# A band gap target and a screen of crystals that contain tin

Which of these 13 crystals that contain tin has a band gap of 0.35 eV, give or take 0.08 eV? One candidate at a time, AM05 calculations in Quantum ESPRESSO answer that. Structures came from an earlier relaxation with PBEsol. The mean atomic mass is already known for every candidate, as listed below.

```
candidate	structure	mean atomic mass (u)
SiGeSn2O8	P3m1	39
Sr2HfSnN4	C2/m	66
CdSnO3	R-3	56
SnPb4Te4Se	R3m	154
CsRbSnI6	P4/nmm	122
In3Sn	I4/mmm	116
Ni3Ag3Sn2	Pm	92
Cd3SnO	Pm-3m	94
SnO2	rutile	50
La2PtSnO6	R-3	69
Mg2SiSnN4	I-4	31
Ge4SnTe4Se	Cm	100
Ba2TiSnO6	Amm2	54
```

Going by earlier results for crystals that contain tin, those with a higher mean atomic mass mostly have a smaller band gap. This guides which one to try. A first run on SiGeSn2O8 yields 1.79 eV. To bring the value down, Ge4SnTe4Se is next, as its mean atomic mass is higher (100 u). The result is 0.28 eV. With that, the search is over, since this crystal meets the target within tolerance.